**Finding the pressure that gives AlGaO3 (Cm) the wanted lattice parameter a**

The question here is at which pressure the lattice parameter a of AlGaO3 (Cm) reaches 12.0721 Å, within 0.0600 Å. Calculations with PBE in VASP 6.6.1 are used to answer it. Calculations can be run only at the following settings: 0, 5, 10 and 20 GPa.

The first run, at 0 GPa, gives 12.2220 Å. With the result too high, the choice of the next setting follows from the fact that pressure usually shortens the lattice parameters. Running 10 GPa gives 11.9209 Å. A linear estimate from the last two runs puts the target at about 5.0 GPa. We run the nearest available setting, 5 GPa, and get 12.0691 Å. With this result inside the tolerance, the search for 12.0721 Å is complete after three runs.